Memo: which of the crystals of space group R3m meets the wanted band gap

This memo covers a search through 13 crystals of space group R3m for a band gap of 1.919 eV, with a tolerance of 0.080 eV. I run revPBE calculations in SIESTA on one candidate at a time. The geometries come from an earlier relaxation with PBEsol. The table below gives the known mean atomic mass of each candidate.

```
candidate,mean atomic mass (u)
AlInSbAs,85
AgInTe2,119
Ti3AlRu8,82
AlInCd3O6,52
K2TaNbO6,45
B2SbP,44
HfGe2N4,54
B2CS,16
GaInP2,62
ZrHfCN,74
CdHgTeS,118
MgSnAs2,73
ScZnAlO4,29
```

Earlier results for crystals of space group R3m show that those with a higher mean atomic mass mostly have a smaller band gap. This relation guides the choice among the candidates.

The first candidate is AlInSbAs, with a band gap of 0.000 eV. The value lies below the target, which points to a lower mean atomic mass. The next candidate is ScZnAlO4, with 29 u, and it yields 3.554 eV. From the last two runs, a straight line reaches the target at a mean atomic mass of about 55 u. I took HfGe2N4 (54 u), the nearest one left, and got 1.030 eV. A linear estimate from the last two results points to a mean atomic mass near 45 u. The closest remaining crystal is K2TaNbO6, at 45 u, which gives 1.970 eV. That matches the target of 1.919 eV, and the search ends after four runs.